We have 8 crystals of four elements and want one whose shear modulus is 38.62 GPa, give or take 0.90 GPa. The shear modulus is calculated with GPAW at the r2SCAN level, one crystal at a time. Here is the formation energy of each candidate, as found in earlier calculations.

| candidate | formation energy (eV/atom) |
|---|---|
| Mg3HgSe2S2 (P3m1) | -1.2203 |
| Be2SiGeAs4 (I-4) | -0.2774 |
| Al2CuAsSe2 (I-4m2) | -0.7026 |
| GaInAg2S4 (I-42m) | -0.5997 |
| Ga2CdGeAs4 (I-42m) | -0.2971 |
| In2CdSnP4 (I-42m) | -0.2857 |
| LiGa3As2Se2 (P-4m2) | -0.7429 |
| In2AgAsSe2 (I-4m2) | -0.4770 |

In earlier results for crystals of four elements, the formation energy and the shear modulus mostly rise together, with a higher formation energy going with a higher shear modulus. This tells us which candidate to pick.

First, LiGa3As2Se2: the calculation gives 28.95 GPa. We are below the target, so we go to In2AgAsSe2, whose formation energy is higher at -0.4770 eV/atom. This gives 17.28 GPa. Against the rule of thumb, In2AgAsSe2 takes us further from the target. This shows that formation energy is not the only thing that matters, but we continue. We are below the target, so we go to Be2SiGeAs4, whose formation energy is higher at -0.2774 eV/atom. This gives 60.64 GPa. Fitting a straight line to the last two results, we expect the target near a formation energy of -0.3788 eV/atom. We try Ga2CdGeAs4, the nearest remaining candidate at -0.2971 eV/atom, and get 38.75 GPa. This lies within the tolerance, so we have found our crystal after four runs.